The search concerns SiC (P6_3mc) and asks which biaxial strain in the (0001) plane brings its strain normal to the plane to -0.17 %, within 0.03 %. The answer is obtained from LDA calculations in GPAW. Calculations are available only at -1.5, -0.75, +0.75 and +1.5 %.

Starting at +1.5 %, the calculation gives -0.32 %.

The value obtained so far is too low. Since a crystal that is stretched in a plane usually gets thinner across it, the next setting is -0.75 %, which gives 0.17 %.

The last two results, joined by a straight line, point to about +0.81 %. The nearest available setting is used, at +0.75 %, and gives -0.16 %.

The result meets the target of -0.17 % within the tolerance, so the search stops after three runs.